Adjusting strain along [0001] under uniaxial stress to reach a target volume per atom in LaErAsP (R3m)

For LaErAsP (R3m), the strain along [0001] under uniaxial stress is sought at which the volume per atom equals 26.11 Å³ to within 0.01 Å³. The calculations employ PBE and were run in the unnamed plane-wave code. Calculations can be carried out only at the following settings: 0, +0.5, +1 and +1.5 %.

The initial run was made at +1.5 % and produced 26.26 Å³. Because stretching a crystal usually gives it more volume, a value that is too high indicates which side of the range to pursue. The run at +1 % was chosen on that basis and yields 26.21 Å³. A linear estimate from the last two results places the target at about 0.00 %. The run was made at 0 %, the closest setting available, and yielded 26.11 Å³. This value agrees with the target of 26.11 Å³ within the tolerance, and the search ends here.